**The mean nearest-neighbour distance of ZrCo6Ge6 (P6/mmm) as a function of biaxial strain in the (11-20) plane**

The aim here is to find the biaxial strain in the (11-20) plane that gives ZrCo6Ge6 (P6/mmm) a mean nearest-neighbour distance of 2.439 Å, within 0.003 Å. I ran the calculations with PET-OMAD-S in UPET 0.3.1. The settings are limited to -1.6, -0.8, 0, +0.8 and +1.6 %, so any run has to use one of them.

I started at +1.6 %, which gave 2.453 Å.

The value so far is too high. Since stretching a crystal usually moves its atoms apart, I moved to +0.8 %, which gave 2.440 Å. Since this lies within the tolerance, no further runs were needed. The search took two runs in total.